### Reaching a target uniaxial stress in Li3AlMo2As2O14 (P-1) by adjusting the strain along [001] under uniaxial stress

This section asks what strain along [001] under uniaxial stress brings the uniaxial stress of Li3AlMo2As2O14 (P-1) to -1.486 GPa. A tolerance of 0.300 GPa applies, and the calculations use PBE in VASP 6.6.1. Runs can be carried out at -2.4, -1.2, +1.2 and +2.4 %, and at no other setting.

The search begins at -2.4 %, which yields -2.718 GPa. So far the value is too low. The relevant fact is that more stretching needs more tensile stress. Accordingly, +1.2 % is tried next. Its result is 1.240 GPa. A straight line through the last two runs reaches the target at about -1.3 %. The nearest available setting is -1.2 %, which gives -1.317 GPa. This result is within the tolerance. No further run is needed.

All runs discussed so far are collected in the following table, in the order of their execution.

```json
[
  {"strain (%)": -2.4, "uniaxial stress (GPa)": -2.718},
  {"strain (%)": 1.2, "uniaxial stress (GPa)": 1.240},
  {"strain (%)": -1.2, "uniaxial stress (GPa)": -1.317}
]
```